Objective: a volume per atom of 23.90 Å³ ± 0.03 Å³ for Sn3Se2S4 (P3m1), reached by adjusting the biaxial strain in the (0001) plane. Method: PBE+D3(BJ), run in GPAW 26.7.0. Runs can only be made at the following settings: 0, +1.2, +2.4 and +3.6 %.

The initial calculation is made at 0 % and returns 23.42 Å³. Status: the value is too low. It is known that stretching a crystal usually gives it more volume. Setting +1.2 % lies on the side this indicates, and its result is 23.69 Å³.

A straight line through the last two runs reaches the target at about +2.1 %. The nearest available setting, +2.4 %, gives 23.92 Å³. This is within tolerance of the target, and the search ends.